**Screening crystals of two elements for a target density**

Which of 10 crystals of two elements has a density of 5.73 g/cm³, to within 0.20 g/cm³? To answer this, candidates are calculated one after another with PBEsol, using VASP 6.6.1.

For all candidates the mean atomic mass is available in advance. The values are as follows.

```
candidate,structure,mean atomic mass (u)
AlCu,Cmmm,45.3
CoPd,P4/mmm,82.7
WMo,Amm2,139.9
WSi2,I4/mmm,80.0
FeRu,CsCl type,78.5
SnSe2,Fdd2,92.2
SnO2,Pbca,50.2
AuC6,P6/mmm,38.4
CoCu3,Imm2,62.4
CoNi4,C2/m,58.7
```

For crystals of two elements, a higher mean atomic mass has mostly been accompanied by a higher density in earlier results. This relation is used to direct the search.

The search started from CoPd, for which the calculated density is 10.83 g/cm³.

As the value is too high, the search moved to a lower mean atomic mass, taking AuC6 (38.4 u). The outcome was 5.24 g/cm³.

Joining the last two results by a straight line gives a mean atomic mass of about 42.3 u for the target. Among those left, AlCu (45.3 u) is nearest, and its result was 5.60 g/cm³.

The result matches the target of 5.73 g/cm³, so this is the crystal that was looked for.